At which biaxial strain in the (001) plane does the in-plane stress of NiPtSiGe (Pmc2_1) reach -0.7 GPa, within 0.2 GPa? I answer this with PET-OMat-S calculations in UPET 0.3.1. Available settings: -1, -0.5, +0.5 and +1 %. Calculations at other settings are not possible.

I start at +1 % and obtain 1.6 GPa. My current result is too high, and more stretching needs more tensile stress. I therefore chose -0.5 % and obtained -0.8 GPa. That is within the tolerance, so the search ends here.